# Selection from crystals that contain zinc on the basis of volume per atom

Which of 11 crystals that contain zinc has a volume per atom of 21.32 Å³, within 0.40 Å³, was determined by calculating the volume per atom of the candidates one by one with CHGNet 0.3.0 in the chgnet package.

The mean atomic mass of each candidate, which is already known, is listed in the following table.

| candidate | structure | mean atomic mass (u) |
|---|---|---|
| SrZn2O3 | Cmmm | 44 |
| Zn3SeS2 | Imm2 | 57 |
| MgZnCd2O4 | R3m | 47 |
| TmZn | CsCl type | 117 |
| ZnO | P4_2/mnm | 41 |
| Zn2SeS | P3m1 | 60 |
| Y2ZnNiO6 | R-3 | 40 |
| Zn2CdSb2 | P-3m1 | 97 |
| Mg3ZnO4 | Pm-3m | 25 |
| ZnS | rock salt | 49 |
| ScZnGaO4 | R3m | 35 |

For crystals that contain zinc, earlier results indicate that the volume per atom is mostly larger when the mean atomic mass is higher. This relation was applied in selecting the candidates. For Zn2CdSb2, the first candidate, the volume per atom was calculated as 25.31 Å³. The value being above the target, the next candidate was Zn2SeS, which has a lower mean atomic mass (60 u). It gave 21.90 Å³. A straight line through the last two results put the target at a mean atomic mass of about 54 u. Of the candidates left, Zn3SeS2 came nearest, at 57 u, and gave 21.24 Å³. With this value, the crystal sought was found, and no further candidates were examined.